Among 14 crystals that contain sodium, I look for one with a minimum direct gap of 5.84 eV, within 0.20 eV, calculating one candidate at a time with HSE06@PBE in GPAW 26.7.0. The geometries are those relaxed with r2SCAN, a separate step with another method. I start from the known mean atomic mass of the candidates, listed here.

| candidate | mean atomic mass (u) |
|---|---|
| K5NaTe3 (P-62m) | 67 |
| NaCdBO3 (C2/c) | 32 |
| Na2Zn2O3 (P4_32_12) | 32 |
| NaLaZr2O6 (I-42m) | 44 |
| Na2ZnSiO4 (Pc) | 25 |
| NaLaZr2O6 (Pmma) | 44 |
| NaAu3S2 (C2/m) | 113 |
| Cs2NaBiCl6 (Fm-3m) | 71 |
| Cs5NaSe3 (P-62m) | 103 |
| Cs2NaBiI6 (Fm-3m) | 126 |
| Na3InF6 (Fm-3m) | 30 |
| NaN3 (R-3m) | 16 |
| NaAgBr2 (P3m1) | 73 |
| Rb2NaAlF6 (Fm-3m) | 33 |

Earlier results for crystals that contain sodium show that those with a higher mean atomic mass mostly have a smaller minimum direct gap, and I use that to guide the choice. For K5NaTe3, the first candidate, the minimum direct gap comes out at 1.76 eV. The result falls short, so a crystal with a lower mean atomic mass comes next. For NaN3 (16 u) I get 5.77 eV. This meets the target 5.84 eV within the tolerance, and the search ends with this crystal.